### Screening crystals that contain cobalt by mean nearest-neighbour distance

Search across 13 crystals that contain cobalt. Target mean nearest-neighbour distance: 2.369 Å ± 0.020 Å. Each candidate is run with PET-OMat-S in UPET. Mean atomic mass is already known for all candidates:

```
candidate            mean atomic mass (u)
ZnCoSn2S4 (P4/mmm)                   61.2
Zr4Co4Sb3As (P-43m)                  86.7
BaCaCoWO6 (F-43m)                    51.6
DyCo2Si2 (I4/mmm)                    67.3
Fe2CoNiB2 (Pma2)                     41.8
Ta2CoCu (P4/mmm)                    121.1
CoPt3Si4 (Cmc2_1)                    94.6
AlCo4Ni2Pt (R-3m)                    71.9
Al4CoNiPt2 (I4mm)                    77.0
LiCo4Bi2P (P4/mmm)                   86.5
Co4Pt5 (I4/mmm)                     134.6
Fe3Co2Pd (Cmmm)                      65.3
Fe6Co4NiPt (C2/m)                    68.7
```

Earlier results for crystals that contain cobalt show that a higher mean atomic mass mostly comes with a larger mean nearest-neighbour distance. This guides the choice of candidate. The first crystal calculated is Ta2CoCu, with a mean nearest-neighbour distance of 2.689 Å. This is too high, so a crystal with a lower mean atomic mass comes next: AlCo4Ni2Pt, whose mean atomic mass is 71.9 u. It gives 2.419 Å. Straight-line estimate for mean atomic mass: 62.8 u. Of the remaining crystals, ZnCoSn2S4 (61.2 u) comes closest. Result 2.373 Å. This crystal is the one the search was looking for.